## Search among crystals with the Heusler structure for a given elastic constant C44

An elastic constant C44 of 50.7 GPa, with a tolerance of 3.0 GPa, is to be found among 12 crystals with the Heusler structure. Each candidate is calculated separately with PET-OMat-S in UPET.

The following table lists the previously calculated mean nearest-neighbour distance of each candidate.

<table>
<tr><th>candidate</th><th>mean nearest-neighbour distance (Å)</th></tr>
<tr><td>Al2CoNi</td><td>2.49</td></tr>
<tr><td>LiNi2Sn</td><td>2.59</td></tr>
<tr><td>Ta2VOs</td><td>2.74</td></tr>
<tr><td>InNi2Sn</td><td>2.74</td></tr>
<tr><td>Cr2GaCo</td><td>2.54</td></tr>
<tr><td>TiAl2Pt</td><td>2.70</td></tr>
<tr><td>LiIn2Pt</td><td>2.86</td></tr>
<tr><td>Ta2InMo</td><td>2.87</td></tr>
<tr><td>Ti2PtMo</td><td>2.72</td></tr>
<tr><td>ScTaRu2</td><td>2.76</td></tr>
<tr><td>Li2TlAg</td><td>2.86</td></tr>
<tr><td>Ac2ZnHg</td><td>3.45</td></tr>
</table>

The choice was guided by a trend seen in earlier results for crystals with the Heusler structure: a larger mean nearest-neighbour distance mostly comes with a lower elastic constant C44. Starting with Al2CoNi, a value of 124.6 GPa is found. To bring the result down, Ta2InMo was tried, having a larger mean nearest-neighbour distance of 2.87 Å. It gives 31.8 GPa. From a straight line through the two most recent results, a mean nearest-neighbour distance of about 2.79 Å is expected to meet the target. ScTaRu2, with 2.76 Å, is nearest among those left and yields 83.8 GPa. This is too high, so a crystal with a larger mean nearest-neighbour distance is taken next: LiIn2Pt, with a mean nearest-neighbour distance of 2.86 Å. It gives 52.9 GPa. This crystal is thus the one that was sought, found after four runs.